# Finding a crystal with a given work function among films with (100) faces

Goal: among 12 films with (100) faces, a crystal with a work function of 5.05 eV (within 0.04 eV). Each candidate was run singly with PBEsol in GPAW. For each candidate the mean nearest-neighbour distance had been calculated before. The table gives these values.

```
candidate      crystal structure                    film  mean nearest-neighbour distance (Å)
Ru3SbP2(100)                   –  8 Å, Sb at the surface                                2.378
GeC3(100)                   Imm2                   4.2 Å                                1.564
TiGaSb(100)                 Fdd2                   6.6 Å                                2.668
ZrVP(100)                   Pnma                   6.6 Å                                2.473
ZrGe(100)              NiAs type                   7.5 Å                                2.672
In3SbAs2(100)                  –  8 Å, As at the surface                                2.927
SrPd2P2(100)              I4/mmm                   4.2 Å                                2.431
TiNiSiGe(100)             Pmn2_1                   7.7 Å                                2.408
Ti2W3(100)                  C2/m                  19.3 Å                                2.640
Cu2GeTe3(100)               Imm2                   6.4 Å                                2.512
CuSnO2(100)               P4/nmm                   3.8 Å                                2.000
VO2(100)                P4_2/mnm                   9.1 Å                                1.831
```

Guide for the choice: in earlier results for films with (100) faces, those with a larger mean nearest-neighbour distance mostly had a smaller work function.

The search began with ZrVP(100). Result: 4.60 eV.

Since the value was too low, the next candidate needed a smaller mean nearest-neighbour distance. Ru3SbP2(100), at 2.378 Å, was run and gave 4.42 eV.

The result for Ru3SbP2(100) moved away from the target, against the rule of thumb, so the mean nearest-neighbour distance was not all that counted. The search went on. Result too low. Moved to a smaller mean nearest-neighbour distance with CuSnO2(100) (2.000 Å): 4.47 eV.

Below target, so the search went to GeC3(100), whose mean nearest-neighbour distance of 1.564 Å is smaller. Result: 5.01 eV.

Its result lay within the tolerance, so this was the crystal looked for. The search ended after four runs.